Which of 14 crystals that contain rubidium has a minimum direct gap of 4.063 eV, within 0.300 eV? Candidates are calculated one after another with mBJ in VASP 6.6.1. Structural relaxation preceded these calculations and was done with PBEsol.

Below, the candidates appear with their mean atomic mass, which is known in advance.

```
candidate	structure	mean atomic mass (u)
CsRbAu2O4	Amm2	85
RbTaO3	C2/m	63
RbNaI2O8	R-3m	41
RbLuTe2	I4/mcm	129
CsRbF2	P4/mmm	64
RbSO2F	P2_1/m	34
RbScS2	R-3m	49
Rb2S	P6_3/mmc	68
Rb2MgZnH6	Fm-3m	27
Rb2PtC2	P-3m1	78
RbLiF2	C2/c	33
Rb2SiF6	Fm-3m	35
RbNaSeO4	P-3m1	36
RbLaO2	R-3m	64
```

For crystals that contain rubidium, earlier results show that the minimum direct gap is mostly smaller where the mean atomic mass is higher. This rule guides which candidate comes next.

1. For RbTaO3, the first candidate, the calculation gives 4.978 eV.
2. With the result too high, Rb2S is chosen for its higher mean atomic mass of 68 u. It returns 4.016 eV.

This is the crystal the search was looking for, found after two runs.